Among 11 point defects in crystals that contain bismuth, one with a change in volume per atom of -4.1 %, within 0.2 %, was searched for by calculating candidates one by one with LDA in GPAW. Below, the candidates are listed together with their distance to the site's neighbours, taken from earlier calculations.

| candidate | crystal structure | defect | mean distance to neighbours (Å) |
|---|---|---|---|
| Bi2Se | P-3m1 | 12.5% Fe | 2.66 |
| GaInBi2 | R3m | 12.5% Se | 2.70 |
| BiSbTe2Se | R3m | 12.5% I, +1.5% biaxial strain in the (0001) plane | 3.17 |
| NaBiF4 | R-3m | Cd-doped, cell of 24 atoms | 2.34 |
| Ba2AgAuBi2 | P-6m2 | Pb-doped, cell of 24 atoms | 3.01 |
| BiTe | P-3m1 | 16.7% Se | 3.06 |
| Li2Mg2BiAs | P-4m2 | 12.5% Sn | 2.76 |
| Pt2Bi3 | P6_3/mmc | 16.7% Pb | 2.81 |
| Bi2SeO2 | I4/mmm | 20% Te | 3.52 |
| YPtBi | half-Heusler | 12.5% Cu | 2.83 |
| Cu2AuBi3 | P-3m1 | 25% Li | 2.82 |

The choice of the next candidate was based on earlier results for point defects in crystals that contain bismuth, in which a larger distance to the site's neighbours mostly accompanies a larger change in volume per atom.

1. The first candidate, GaInBi2 with 12.5% Se, gives a change in volume per atom of -1.5 %.
2. Being too high, the value calls for a smaller distance to the site's neighbours. For Cd-doped NaBiF4, with 2.34 Å, the result is -4.0 %.

Accordingly, this is the crystal being sought, found after two runs.